## What biaxial strain in the (001) plane gives BaAg2GeS4 (I-42m) the density we want?

We want the biaxial strain in the (001) plane at which BaAg2GeS4 (I-42m) has a density of 4.944 g/cm³, to within 0.006 g/cm³, and we find it with PET-OMat-S+D3(BJ) calculations in UPET 0.3.1. Only 0, +1, +2 and +3 % are available as settings for the runs.

The first run, at 0 %, gives 4.973 g/cm³. With the current value too high, we can use a simple physical fact. Stretching a crystal usually lowers its density. Following this, the search moves to +2 % and obtains 4.903 g/cm³.

Drawing a straight line through the last two results puts the target near +0.8 %. We take +1 %, the closest setting on offer, and get 4.942 g/cm³. That is within the tolerance, so the search ends here after three runs.